Ti2VCu3 (P3m1): choosing the pressure to reach a given mean nearest-neighbour distance

I searched for the pressure at which the calculated mean nearest-neighbour distance of Ti2VCu3 (P3m1) equals 2.5289 Å within 0.0020 Å. All runs used LDA in VASP 6.6.1. I could run the calculations only at the following settings: 0, 2, 4, 6 and 8 GPa.

I began at 4 GPa, which gave 2.5333 Å. The last result was too high, and because pressure usually brings the atoms closer together, the following run used 8 GPa. It returned 2.5137 Å.

The results at 4 GPa and 8 GPa enclose the target. A run at 6 GPa, between them, gave 2.5232 Å. The search ended without a match. The target of 2.5289 Å falls between the results for the neighbouring settings 4 GPa and 6 GPa, but both lie outside the tolerance. I report 4 GPa as the closest, at 2.5333 Å, and linear interpolation places the target near 4.9 GPa.